The aim is to find, among 12 crystals of space group C2 that contain carbon, one with a mean nearest-neighbour distance of 1.896 Å, to within 0.030 Å. The mean nearest-neighbour distance is calculated with PBEsol in the unnamed code, one candidate at a time. The candidates are listed below with their mean atomic mass, which is already known.

```
candidate  mean atomic mass (u)
SnC3O8                     23.6
GeC3O8                     19.7
Pd5PtC2                    93.9
Si3CO8                     18.7
Li4TiCO6                   15.3
CoPd5C2                    76.9
SiC3O8                     16.0
Sn2CO6                     38.4
Sn3CO8                     41.3
HfNbCN                     74.4
Nb6Si2CO3                  56.1
Ni5PdC2                    53.0
```

For crystals of space group C2 that contain carbon, earlier data link a higher mean atomic mass to a larger mean nearest-neighbour distance in most cases, and this steers the selection.

Starting with Li4TiCO6, the calculated mean nearest-neighbour distance is 1.660 Å.

Too low, so the search moves to a higher mean atomic mass and takes Sn2CO6, with 38.4 u. The result is 1.634 Å.

Against the rule of thumb, Sn2CO6 lands further from the target. The mean atomic mass alone does not decide the outcome, and the search goes on. As the value is below the target, Nb6Si2CO3 is chosen next for its higher mean atomic mass of 56.1 u. It yields 2.264 Å.

The straight line through the two latest results meets the target at a mean atomic mass near 45.8 u. The next candidate, Sn3CO8 (41.3 u), returns 1.763 Å.

Drawing a straight line through the last two points gives a mean atomic mass of roughly 45.2 u. Nearest among the rest is Ni5PdC2 (53.0 u), yielding 1.882 Å.

This crystal is the one sought, and the search ends.